### Choice of the volume per atom for a prescribed pressure of Be (diamond)

We determine the volume per atom at which the pressure of Be (diamond) reaches 4.0 GPa within 0.5 GPa, using revPBE calculations in VASP 6.6.1. Calculations are available only at the following settings: 13.236, 13.838, 14.44, 15.041, 15.644, 16.245 and 16.846 Å³.

The first run, at 15.644 Å³, gives −1.5 GPa.

It is known that a smaller volume means a higher pressure. As the value so far is too low, the search moves to 13.838 Å³, which gives 4.0 GPa.

This agrees with the target within the tolerance. The search ends after two runs.